Which of these 16 crystals of space group C2/m that contain germanium reaches a density of 10.037 g/cm³, to within 0.300 g/cm³? To find out, we run PBEsol calculations in GPAW, one crystal after another.

We already have the mean atomic mass of all candidates. Here it is:

| candidate | mean atomic mass (u) |
|---|---|
| Ge3SnSe4 | 81.6 |
| Rb2GeSe3 | 80.1 |
| Al4GeO8 | 23.7 |
| Hf2SiGe | 114.4 |
| NbWSi2Ge2 | 79.7 |
| Zr2SiGe | 70.8 |
| Ge5Sn2Te7 | 106.7 |
| Si2GeSnO8 | 31.3 |
| ReGe2 | 110.5 |
| Ba2GePbF12 | 48.9 |
| Pt6SiGe3 | 141.6 |
| Pd5Si3Ge2 | 76.2 |
| Hf8Si7Ge | 106.1 |
| Ti2SiGe | 49.1 |
| Ge4Te2SeS | 82.1 |
| Ge5Sn2S7 | 58.9 |

For crystals of space group C2/m that contain germanium, earlier calculations suggest that mean atomic mass and density tend to rise together. The choice of the next candidate follows this trend.

To begin, we calculate Ti2SiGe and obtain 5.471 g/cm³.

Since we fell short, the next choice is Hf8Si7Ge, with a higher mean atomic mass of 106.1 u. Its result is 10.165 g/cm³.

Since the value is within the tolerance, this is the crystal the search was meant to find.